### Adjusting biaxial strain in the (10-10) plane to reach a target density in Al5InSb6 (P31m)

For Al5InSb6 (P31m), the biaxial strain in the (10-10) plane is varied until the density comes to 4.438 g/cm³ within 0.010 g/cm³, with each run calculated by MACE-MPA-0+D3(BJ) in MACE 0.3.16. Runs are possible only at the following settings: -2.4, -1.2, 0, +1.2 and +2.4 %.

A first run at 0 % comes out at 4.556 g/cm³. Our value at this stage is too high, and stretching a crystal usually lowers its density. The next setting is therefore +2.4 %, with a result of 4.434 g/cm³. This lies within the tolerance, so the search ends here. An interpolation between the runs gives about +2.32 % for exactly 4.438 g/cm³.